## Searching over the biaxial strain in the (0001) plane to reach a target phonon-limited electron mobility at 300 K in the strained plane for AlN (wurtzite)

We searched for the biaxial strain in the (0001) plane at which AlN (wurtzite) had a phonon-limited electron mobility at 300 K in the strained plane of 641 cm²/(V s), allowing a deviation of 10 cm²/(V s). All runs used PBEsol in Quantum ESPRESSO 7.5. Mobilities combine HSE06 bands (VASP) with GGA electron–phonon couplings (Quantum ESPRESSO). We could only run calculations at 0, +1.5, +3 and +4.5 %, so we limited the search to these settings.

Our first run was at 0 %. It gave 935 cm²/(V s). We had started at one end of the range, and the result there was already too high. Because no setting lay further out on that side, the search could only continue in the other direction. The next run used +3 % and returned 780 cm²/(V s). From the last two points, a straight line gave about +5.7 % for the target. The nearest available setting was +4.5 %. It gave 639 cm²/(V s). This was within the tolerance, so the search stopped here.

The runs described so far are gathered in the following table, in the order in which they were done.

<table>
<tr><th>strain (%)</th><th>phonon-limited electron mobility at 300 K in the strained plane (cm²/(V s))</th></tr>
<tr><td>0</td><td>935</td></tr>
<tr><td>3</td><td>780</td></tr>
<tr><td>4.5</td><td>639</td></tr>
</table>